We looked for the biaxial strain in the (0001) plane that brings the density of SiGe2Sn (R3m) to 4.638 g/cm³ (tolerance 0.020 g/cm³), calculating with SevenNet-l3i5 in SevenNet 0.13.0. Calculations can only be run at the following settings: -3, -1.5, 0, +1.5 and +3 %.

The run at 0 % comes out at 4.798 g/cm³.

Stretching a crystal usually lowers its density, as is well established. With the value too high, the search moves to +3 % and obtains 4.646 g/cm³. That is within the tolerance of the target, so the search stops here.